Search over biaxial strain in the (001) plane for a given in-plane stress of CsCdCl3 (cubic perovskite)

The aim of this series of runs is to find the biaxial strain in the (001) plane at which the in-plane stress of CsCdCl3 (cubic perovskite) reaches −1.997 GPa, within 0.200 GPa. Each run is a PBE calculation in ABINIT. Because runs are possible only at -3, -1.5, +1.5 and +3 %, any setting outside this list lies beyond what the data set can address.

The initial run is made at +3 % and gives 1.421 GPa. The result up to here was too high. Given that more stretching needs more tensile stress, the appropriate next setting was −1.5 %, and it gave −0.932 GPa. From a straight line through the previous two points, the target should lie at about −3.5 %. The run at −3 %, the closest setting available, returns −2.050 GPa. The target is reached at −3 %, with −2.050 GPa. This took three runs in all.